I searched for the biaxial strain in the (0001) plane that gives Rb4PdPtC4 (P-3m1) a minimum optical phonon frequency of 33.9 cm⁻¹, accepting a deviation of 0.6 cm⁻¹. All runs used PET-MAD-S 1.6 with UPET. The available settings are limited to -3, -1.5, 0, +1.5 and +3 %, so the answer has to be taken from among these.

At +1.5 %, the calculation gives 36.1 cm⁻¹. The value is above the target. Since one point does not indicate the direction, I tried 0 % next, which gave 39.0 cm⁻¹. Drawing a straight line through the two most recent points puts the target near +2.6 %, so the next run is at +3 %, the closest setting available, and it yields 34.1 cm⁻¹. With the result inside the tolerance, the search stops at this point.